The question is at which biaxial strain in the (0001) plane the mean nearest-neighbour distance of AlGaBAs3 (P3m1) reaches 2.278 Å, within 0.001 Å. It is answered by calculations with PBE in the unnamed code. At settings other than -0.8, 0, +0.8 and +1.6 %, no runs could be done.

At 0 %, the first calculation yields 2.285 Å.

It is known that stretching a crystal usually moves its atoms apart. With the current value too high, the search therefore moves to −0.8 %, where the result is 2.278 Å. Since this value satisfies the tolerance, the search terminates after two runs.